### Search over biaxial strain in the (0001) plane for a target mean nearest-neighbour distance in Zr3Al3C5 (P6_3/mmc)

Task for Zr3Al3C5 (P6_3/mmc): tune the biaxial strain in the (0001) plane until the mean nearest-neighbour distance hits 2.1266 Å, within 0.0020 Å. All runs use PBEsol in the unnamed code. The only settings we can calculate are -1, 0, +1 and +2 %.

We begin with 0 %, which yields 2.1364 Å.

The value so far is too high. Since stretching a crystal usually moves its atoms apart, the next run moves to −1 %, which gives 2.1264 Å. That lies close enough to 2.1266 Å, and the search ends after two runs.